### Finding the strain along [001] under uniaxial stress at which Sn2SeS (Pmn2_1) reaches a target transverse strain

To find the strain along [001] under uniaxial stress that gives Sn2SeS (Pmn2_1) a transverse strain of -0.156 % (within 0.030 %), I ran a series of rev-vdW-DF2 calculations in VASP. Runs can be set up at -1, -0.5, +0.5 and +1 %, but not at any setting other than these.

At -0.5 % the result is 0.133 %.

The value so far is too high. Since a crystal that is stretched in one direction usually shrinks across it, the next setting to try is +0.5 %, which gives -0.169 %.

That falls within the tolerance around the target, which ends the search.